### Screening densities of states near the Fermi level of crystals that contain mercury

Search among 11 crystals that contain mercury for one with a density of states near the Fermi level of 0.30 states/eV per atom, with a tolerance of 0.01 states/eV per atom. The density of states near the Fermi level of each candidate is calculated in turn, with r2SCAN+D3(BJ) in GPAW. From earlier runs, the mean nearest-neighbour distance of each candidate is as follows.

```
candidate          mean nearest-neighbour distance (Å)
SrHg (CsCl type)                                 3.421
HgI (rock salt)                                  3.220
LiHg (CsCl type)                                 2.837
HgCl (rock salt)                                 2.951
ZnHg (WC type)                                   2.811
HgS (P3_121)                                     2.667
HgI (zinc blende)                                3.111
HgI (CsCl type)                                  3.404
HgTe (rock salt)                                 3.028
HgS (rock salt)                                  2.751
HgF (wurtzite)                                   2.431
```

Guiding the choice: in earlier results for crystals that contain mercury, those with a larger mean nearest-neighbour distance mostly had a higher density of states near the Fermi level.

1. The search starts with HgI (zinc blende), whose density of states near the Fermi level comes out at 0.82 states/eV per atom.
2. The result lies above the target, so the search moves to a smaller mean nearest-neighbour distance. HgF, at 2.431 Å, gives 0.25 states/eV per atom.
3. The result lies below the target, so the search moves to a larger mean nearest-neighbour distance. HgS (P3_121), at 2.667 Å, gives 0.30 states/eV per atom.

Found it. This crystal meets the tolerance after three runs.